At what biaxial strain in the (100) plane does Si3GeO8 (C2/m) reach a density of 4.598 g/cm³, to within 0.010 g/cm³? To find out, we run rigid-ion Morse calculations in LAMMPS at several settings. Calculations are possible at -1, 0, +1 and +2 %, and at no other settings.

To begin, we calculate at 0 %. The result is 4.578 g/cm³. The current result is too low. It is known that stretching a crystal usually lowers its density, so the search continues with -1 %. This gives 4.632 g/cm³. No available setting meets the target. Neighbouring settings -1 % and 0 % bracket 4.598 g/cm³, yet both results fall outside the tolerance. Of the two, 0 % comes closest at 4.578 g/cm³, and linear interpolation puts the target near -0.4 %.